The goal is a minimum direct gap of 0.855 eV for Al2SbAs (R3m), with a tolerance of 0.008 eV. We vary the biaxial strain in the (0001) plane and calculate each case with r2SCAN in VASP. A different method, PBE, was used to relax the structures first. Not every setting can be computed. The runs are limited to -1.6, -0.8, 0, +0.8 and +1.6 %.

At −1.6 %, the starting point, the value comes out as 0.869 eV. The first setting tried was the outermost one available. The value it produced was too high. Only one direction is left open. The next run uses −0.8 % and returns 0.831 eV. We have now tried −1.6 % and −0.8 %, which sit next to each other among the settings. Their results lie on either side of 0.855 eV, but neither is close enough. The best we can report is −1.6 %, with 0.869 eV. A straight line between the two points meets the target at roughly −1.31 %.